**A target substitution energy among arsenic-doped crystals that contain oxygen**

Which of 11 arsenic-doped crystals that contain oxygen has a substitution energy of 1.5 eV, within 0.2 eV? The substitution energy is calculated with MACE-MPA-0 in MACE, one candidate at a time. Earlier calculations already give the change in volume per atom of each candidate. The table below lists them.

| candidate | crystal structure | defect | change in volume (%) |
|---|---|---|---|
| TiP2O7 | Pa-3 | As-doped, cell of 40 atoms | 0.8 |
| KZn2BBr2O3 | R32 | As-doped, cell of 36 atoms | 1.0 |
| NaLaSeO | R3m | As-doped, cell of 52 atoms | 0.3 |
| Li3PO4 | Pmn2_1 | As-doped, cell of 32 atoms | 2.0 |
| Bi2TeO2 | I4/mmm | As-doped, cell of 25 atoms | −1.2 |
| Ag2O | P4_2/nnm | As-doped, −1.6% biaxial strain in the (001) plane, cell of 24 atoms | 6.1 |
| Be5SO4 | R3m | As-doped, cell of 40 atoms | 0.6 |
| Si2N2O | Cmc2_1 | As-doped, cell of 30 atoms | 2.3 |
| SrTiO3 | I4/mcm | As-doped, cell of 40 atoms | 4.5 |
| Ta2O5 | Pbam | As-doped, cell of 28 atoms | 3.5 |
| KTaO3 | cubic perovskite | As-doped, cell of 40 atoms | 8.4 |

Earlier results for arsenic-doped crystals that contain oxygen show a pattern. Those with a larger change in volume per atom mostly have a higher substitution energy. That helps steer the search.

1. The first calculation is for As-doped Be5SO4. It yields 2.2 eV.
2. This is above the target. A candidate with a smaller change in volume per atom should help, and As-doped NaLaSeO has one, at 0.3 %. Its result is 2.4 eV.
3. With As-doped NaLaSeO, the value went the wrong way. The change in volume per atom clearly does not tell the whole story. We continue. A crystal with a smaller change in volume per atom is required, as the last value is too high. As-doped Bi2TeO2, whose change in volume per atom is −1.2 %, yields 1.6 eV.

This crystal matches 1.5 eV closely enough. The search is over.